Finding a crystal with a set elastic constant C44 among crystals that contain germanium

Which of these 12 crystals that contain germanium has an elastic constant C44 of 18.95 GPa, within 3.00 GPa? To answer that, the candidates were calculated one at a time with MACE-MPA-0+D3(BJ) in MACE 0.3.16.

The table below lists the mean nearest-neighbour distance for each candidate, as known from earlier calculations.

\begin{tabular}{lrr}
\hline
candidate & structure & mean nearest-neighbour distance (Å) \\
\hline
HfTiGe2O8 & I-4 & 1.84 \\
Ga2GeS & I-42d & 2.41 \\
ZrGeO4 & P-42\_1m & 1.95 \\
GeBiTe3 & P-31m & 2.69 \\
GePbCO & P3m1 & 2.04 \\
LaYGeI2 & R3m & 3.06 \\
Si3Ge3N8 & R3 & 1.77 \\
MgGeN2 & P3m1 & 1.88 \\
HfGe2SnO8 & I-4 & 1.84 \\
GeS2 & P4\_2/nmc & 2.25 \\
Zn4SiGeO8 & I-4 & 1.79 \\
Zn4Si3GeSb8 & P-4 & 2.60 \\
\hline
\end{tabular}

For crystals that contain germanium, earlier results suggest a trend: the mean nearest-neighbour distance and the elastic constant C44 tend to move in opposite directions, so those with a larger mean nearest-neighbour distance mostly have a lower elastic constant C44. This guides which one to pick. The first candidate is ZrGeO4, and its elastic constant C44 comes out at 94.81 GPa. That is too high, so the next candidate should have a larger mean nearest-neighbour distance: LaYGeI2, with a mean nearest-neighbour distance of 3.06 Å. It gives 11.37 GPa. Too low, so the next choice is a crystal whose mean nearest-neighbour distance is smaller. That is Zn4Si3GeSb8, at 2.60 Å, and it comes out at 26.91 GPa. Drawing a straight line through the last two points, the target should lie near a mean nearest-neighbour distance of 2.84 Å. The closest remaining candidate is GeBiTe3 at 2.69 Å, which gives 17.27 GPa. This is close enough to the target of 18.95 GPa, so the search ends here, after four runs.